I look for a formation energy of -0.4430 eV/atom, within 0.1000 eV/atom, among 11 crystals that contain tungsten. The calculations are done with r2SCAN in GPAW, one crystal at a time.

Each candidate comes with a known mean atomic mass, given in this table.

| candidate | mean atomic mass (u) |
|---|---|
| Nb3W3C5 (Cm) | 80.94 |
| Pt3WSi4 (Pm) | 110.18 |
| WMoSe6 (P4mm) | 94.20 |
| WMoSi4 (I4_1/amd) | 65.36 |
| Hf2WSiO8 (Pm) | 58.07 |
| W2Mo3N5 (P-6m2) | 72.56 |
| AlW (Cmmm) | 105.41 |
| AgW (Cmmm) | 145.86 |
| HfWO4 (P4/mmm) | 71.05 |
| Ta3Nb3W2 (Pmmm) | 148.66 |
| Hf2WGeO8 (P2) | 61.79 |

I rely on a pattern seen earlier for crystals that contain tungsten: those with a higher mean atomic mass mostly show a higher formation energy. My first choice is Ta3Nb3W2, with a result of -0.0128 eV/atom. That is too high, so I turn to a crystal with a lower mean atomic mass: AgW, at 145.86 u. It gives 0.7174 eV/atom. The rule of thumb does not hold for AgW, whose result moved away from the target. Evidently the mean atomic mass is not everything. The search goes on. Since the value lies above the target, I choose a crystal with a lower mean atomic mass. This is Pt3WSi4 (110.18 u), which gives -0.4891 eV/atom. The crystal I was looking for is Pt3WSi4, with -0.4891 eV/atom.